I looked for the biaxial strain in the (0001) plane that brings the minimum direct gap of Mg2SiGeO6 (R3) to 5.99 eV, within 0.05 eV, using HSE06@PBE in GPAW. Before these calculations, the structures had been relaxed with PBEsol, which is another method. For reference, the setup only allows runs at -2, -1, 0, +1 and +2 %.

The first run, at 0 %, gives 6.63 eV. Too high. With only one point it isn't clear which way to move, so I tried -1 % next and got 6.82 eV.

That moved the wrong way, so the next run is on the other side, at +1 %. It gives 6.33 eV. The linear estimate from the last two runs is about +2.4 %. I used the nearest available setting, +2 %, and got 6.00 eV. Good enough, as it's inside the tolerance, and the search ends there.